Which of these 9 crystals of space group P-3m1 has a band gap of 0.595 eV, within 0.080 eV? We find out by calculating band gap for one candidate after another with PBEsol in FLEUR. Before any of this, the crystal structures were relaxed using PBE. Here's the mean atomic mass of each candidate, which we already know:

| candidate | mean atomic mass (u) |
|---|---|
| YScInN3 | 48.5 |
| NaLiNi4O6 | 30.1 |
| Y2InN3 | 55.8 |
| YScF6 | 31.0 |
| TiCrTe2 | 88.8 |
| Li2GaInO4 | 32.8 |
| CaMg2As2 | 47.7 |
| Hf2Nb | 150.0 |
| ZnPb2Se3 | 119.4 |

Earlier results for crystals of space group P-3m1 show that those with a higher mean atomic mass mostly have a smaller band gap. We can use that to guide the choice.

We start with CaMg2As2, and its band gap comes out at 1.209 eV. Since the result is above the target, we pick YScInN3 with its higher mean atomic mass of 48.5 u. That gives 0.534 eV. That's within the tolerance of the target, so we have found our crystal.